## Finding the uniaxial strain along x that gives SnO2 (rutile) the wanted pressure

Goal: find the uniaxial strain along x at which SnO2 (rutile) has a pressure of −1.93 GPa, give or take 0.20 GPa. Method: PBE in the unnamed plane-wave code. The runs are limited to the following settings: +0.6, +1.2, +1.8 and +3 %.

First run at +1.8 %: −2.70 GPa.

Stretching a crystal lowers the pressure in it. Given that the value is too low, +1.2 % is the sensible next setting, and it gives −1.83 GPa. This one is inside the tolerance, and the search ends with two runs.